### Setting the transverse strain of B2PN (Cm) with the strain along [001] under uniaxial stress: a worked example

The target is a transverse strain of 0.52 % for B2PN (Cm). A deviation of up to 0.06 % is acceptable. We change the strain along [001] under uniaxial stress and calculate with PBE+D3(BJ) in VASP 6.6.1. Keep in mind that only a few settings are available. They are -2.4, -1.2, +1.2 and +2.4 %.

First we try +2.4 %. We obtain −0.58 %. The current value is too low. Here the physics helps, since a crystal that is stretched in one direction usually shrinks across it. The next setting is therefore +1.2 %. It gives −0.30 %. Let us use a straight line through the last two results. It suggests about −2.3 %. The closest setting we can run is −2.4 %. The result there is 0.55 %. This value lies within the tolerance. The search ends after three runs.